**Searching films with (11-20) faces for a chosen ionisation energy**

Using PBE in GPAW, we calculate the ionisation energy of 14 films with (11-20) faces one at a time until one reaches 7.057 eV, within 0.100 eV.

Each candidate's band gap is known from earlier calculations. These values are shown below.

<table>
<tr><th>candidate</th><th>crystal structure</th><th>film</th><th>band gap (eV)</th></tr>
<tr><td>InN(11-20)</td><td>wurtzite</td><td>3.6 Å</td><td>1.07</td></tr>
<tr><td>Cs2PtI3Cl3(11-20)</td><td>R3m</td><td>12.1 Å</td><td>1.23</td></tr>
<tr><td>LiTaO3(11-20)</td><td>R3c</td><td>7.8 Å</td><td>2.91</td></tr>
<tr><td>MgZn3Se2S2(11-20)</td><td>P3m1</td><td>8.0 Å</td><td>2.33</td></tr>
<tr><td>SnPbSe2(11-20)</td><td>R-3m</td><td>4.3 Å</td><td>1.27</td></tr>
<tr><td>GaAs(11-20)</td><td>wurtzite</td><td>10.1 Å</td><td>1.13</td></tr>
<tr><td>K2Pb2SbP(11-20)</td><td>P3m1</td><td>4.4 Å</td><td>0.81</td></tr>
<tr><td>CsNaF2(11-20)</td><td>R-3m</td><td>7.6 Å</td><td>4.68</td></tr>
<tr><td>ZnCdSeS(11-20)</td><td>P3m1</td><td>4.1 Å</td><td>2.48</td></tr>
<tr><td>YCuTeO(11-20)</td><td>P3m1</td><td>8.0 Å</td><td>1.71</td></tr>
<tr><td>GaInS3(11-20)</td><td>R3c</td><td>9.7 Å</td><td>1.00</td></tr>
<tr><td>TiSiC2(11-20)</td><td>R3m</td><td>6.4 Å</td><td>0.74</td></tr>
<tr><td>ZnCdTeSe(11-20)</td><td>P3m1</td><td>4.4 Å</td><td>2.32</td></tr>
<tr><td>LaTiTaO6(11-20)</td><td>P312</td><td>5.3 Å</td><td>3.12</td></tr>
</table>

Earlier results give a useful pointer here: among films with (11-20) faces, those with a larger band gap tend, in most cases, to have a higher ionisation energy as well.

The search starts with TiSiC2(11-20), whose ionisation energy is found to be 4.223 eV.

Being below the target, this result leads us to LiTaO3(11-20), which has a larger band gap of 2.91 eV. The calculation returns 6.990 eV.

That crystal meets the target within the tolerance, so the search concludes here, having taken two runs.